We look for the pressure that brings the lattice parameter c of SiC (wurtzite) to 5.044 Å, to within 0.002 Å, with PBE calculations run in VASP. Calculations are limited to the settings 0, 2, 4 and 6 GPa.

Starting point: 0 GPa, giving 5.074 Å. The current result is too high. Because pressure usually shortens the lattice parameters, the step goes to 2 GPa. It gives 5.058 Å. A linear estimate based on the last two runs gives about 3.8 GPa. The closest setting available is 4 GPa, with 5.043 Å. The result is close enough to 5.044 Å, and the search ends here.

Below are the runs described above, in order of execution.

```
pressure (GPa)  c (Å)
0               5.074
2               5.058
4               5.043
```